On the thickness of a film with (0001) faces required for a given density of states near the Fermi level of Lu (hcp)

At which thickness of a film with (0001) faces does the density of states near the Fermi level of Lu (hcp) come to 2.29 states/eV per atom, within 0.03 states/eV per atom? Calculations with PBEsol, carried out in FLEUR, are used to answer this. The geometries used here come from a relaxation carried out beforehand with PBE. The settings for which runs can be made are limited to 5.5, 10.9, 16.4 and 21.9 Å. Values between or beyond these cannot be calculated.

At 5.5 Å, the first calculation yields 2.71 states/eV per atom. The first run, at the extreme setting, gave a value that was too high, which leaves only one direction open. The run at 10.9 Å comes next and yields 2.28 states/eV per atom. This is within the tolerance, and the search ends here.